Selecting from crystals of space group Pmn2_1 by shear modulus

Using PET-OMat-S in UPET 0.3.1, we calculate the shear modulus of 13 crystals of space group Pmn2_1 one by one until a value of 48.49 GPa, within 2.00 GPa, is found. The table below lists the volume per atom of the candidates, as obtained in earlier calculations.

```
candidate	volume per atom (Å³)
Cs2SnPbI6	47.9
HfVO4	13.0
InNi2Sb	17.0
ZrPtGe2	18.1
FeMoAs2	15.5
CrFeBP	9.8
Ru2SiGe	14.3
Mn2Ir2SiSn	15.5
Ti2Ni2SiSn	15.0
InPd2Sb	20.0
HfNiSi2	14.2
AlNiPdBi	17.4
GaCoCuAs	14.2
```

Among crystals of space group Pmn2_1, a larger volume per atom has mostly gone together with a lower shear modulus in earlier results, and the choice of candidates is guided by this. For GaCoCuAs, the first candidate, the shear modulus comes out as 43.40 GPa. This is too low, so a crystal with a smaller volume per atom comes next: HfVO4, whose volume per atom is 13.0 Å³. It gives 47.73 GPa. The search thus ends with this crystal, which meets the target within the tolerance.